## Searching crystals that contain zinc for a given formation energy

Among 8 crystals that contain zinc, we look for one with a formation energy of −1.56 eV/atom, within 0.06 eV/atom, calculating each candidate separately with PBEsol in GPAW.

The table lists the mean nearest-neighbour distance of each candidate, taken from earlier calculations.

| candidate | structure | mean nearest-neighbour distance (Å) |
|---|---|---|
| SrZrZn6Ge3 | P-6 | 2.60 |
| MgZn4CdO6 | R3 | 1.98 |
| ZnIn2S4 | spinel | 2.43 |
| ZnSiAs2 | Ama2 | 2.36 |
| Zn6TeSeS4 | P3m1 | 2.35 |
| Ca2ZnO3 | P-6m2 | 2.20 |
| ZnCu2PbS4 | Pmn2_1 | 2.32 |
| KZnAs | half-Heusler | 2.90 |

For crystals that contain zinc, earlier results suggest that the mean nearest-neighbour distance and the formation energy tend to rise together. Candidates with a larger mean nearest-neighbour distance are therefore expected to have a higher formation energy.

First in line is KZnAs, with a calculated value of −0.01 eV/atom.

The result lies above the target. The next candidate therefore has a smaller mean nearest-neighbour distance: ZnSiAs2, at 2.36 Å, which gives −0.11 eV/atom.

Since the value is too high, we turn to MgZn4CdO6, with a smaller mean nearest-neighbour distance of 1.98 Å. The result is −1.58 eV/atom.

The result is close enough to −1.56 eV/atom, so this crystal is the one the search was looking for.